This brief looks among 12 crystals that contain gallium for one with a formation energy of -0.4261 eV/atom, with a tolerance of 0.0900 eV/atom. Runs use PBEsol in the unnamed plane-wave code, one candidate at a time. The table below lists the mean nearest-neighbour distance of every candidate, taken from earlier calculations.

| candidate | mean nearest-neighbour distance (Å) |
|---|---|
| GaPO4 (C222_1) | 1.59 |
| Cs2LiGaHF5 (Cm) | 2.10 |
| Y2GaN3 (P3m1) | 2.10 |
| Ga10SbAs2P7 (Pm) | 2.37 |
| Al4GaAs5 (Cm) | 2.46 |
| Ga2BiSb (R3m) | 2.67 |
| Ga2CdO4 (I-4) | 1.89 |
| Sc2Ga2InN5 (C2/m) | 2.16 |
| GdGaO3 (R3c) | 2.01 |
| V2GaC (R3m) | 2.17 |
| GaIn3Sb4 (Amm2) | 2.74 |
| Ga10Sb7As2P (Pm) | 2.53 |

Guide for the choice: in earlier results for crystals that contain gallium, crystals with a larger mean nearest-neighbour distance have mostly had a higher formation energy.

I start with V2GaC, which gives -0.5896 eV/atom.

The result is below the target. Next is Al4GaAs5, whose mean nearest-neighbour distance is larger at 2.46 Å. It gives -0.4112 eV/atom.

That puts it within the tolerance of the target, so this is the crystal sought, found after two runs.